The task is to find the pressure at which Zr3HfO8 (I-42m) has a maximum zone-centre phonon frequency without LO shift of 689 cm⁻¹, within 1 cm⁻¹, using SevenNet-l3i5+D3(BJ) calculations in SevenNet. The calculations can only be run at a fixed set of settings: 0, 3, 6 and 12 GPa.

The first run, at 0 GPa, gives 686 cm⁻¹. With the first run at a limit of the range and its value too low, the remaining candidates all lie on one side. Trying 3 GPa next gives 689 cm⁻¹. This lands close enough to the target of 689 cm⁻¹, and the search stops there.